For TaNbP2 (Imm2), we look for the biaxial strain in the (001) plane that brings the minimum optical phonon frequency to 144 cm⁻¹, within 1 cm⁻¹. Each setting is calculated with PBE, using VASP. Only the following settings can be run: -1.6, -0.8, 0, +0.8 and +1.6 %.

Run 1 is at -0.8 %. It gives 160 cm⁻¹.

The value is above the target. With a single point the direction is not yet known, so we try -1.6 % next and get 161 cm⁻¹.

That moved away from the target. Going the other way, to +0.8 %, gives 153 cm⁻¹.

The direction was right but the step too small. A run at +1.6 % gives 144 cm⁻¹.

This is within the tolerance, so the search stops here.